Using PBEsol in VASP, we calculate the density of 8 crystals of three elements one by one until one reaches 5.90 g/cm³ within 0.50 g/cm³.

For every candidate, we know the mean atomic mass in advance, as the table shows.

```
candidate,mean atomic mass (u)
ZnCdPt2 (P4/mmm),141.99
Zr2NbO6 (I4/mmm),41.26
Ni3Si2Ge (Pmm2),50.81
TiMoSi4 (P4/mmm),42.69
TiTaW2 (Cmm2),149.12
K3LaCl6 (Fm-3m),46.89
LaAgPb5 (P4/mmm),183.25
LiAlGe (I4_1md),35.52
```

Among crystals of three elements, a higher mean atomic mass mostly goes with a higher density, according to earlier results. The search uses this to pick the next candidate.

For TiTaW2, the first candidate, we obtain a density of 15.26 g/cm³. Since the value lies above the target, we choose a lower mean atomic mass and calculate Zr2NbO6 (41.26 u), which gives 6.47 g/cm³. Too high. The next candidate, LiAlGe, has a lower mean atomic mass (35.52 u) and yields 2.90 g/cm³. After three runs, the search ends without a match. The results so far and the search rule place the mean atomic mass of the wanted crystal between 35.52 u and 41.26 u, yet none of the untried candidates falls in that range. The closest result belongs to Zr2NbO6, at 6.47 g/cm³.